To find the biaxial strain in the (001) plane for which the in-plane stress of BAs (zinc blende) equals 4.8 GPa within 1.0 GPa, we run a series of r2SCAN calculations in GPAW. Runs can be carried out at -3, -1.5, +1.5 and +3 % but not in between or beyond these settings.

The search begins at −3 %, with a result of −11.1 GPa. It is well established that more stretching needs more tensile stress. With the current value too low, the sensible next choice is −1.5 %, and it yields −5.2 GPa.

From a linear estimate based on the last two runs, the target lies at about +1.0 %. Running at +1.5 %, the nearest available setting, yields 4.6 GPa. This meets the tolerance, and the search ends here, having taken three runs in total.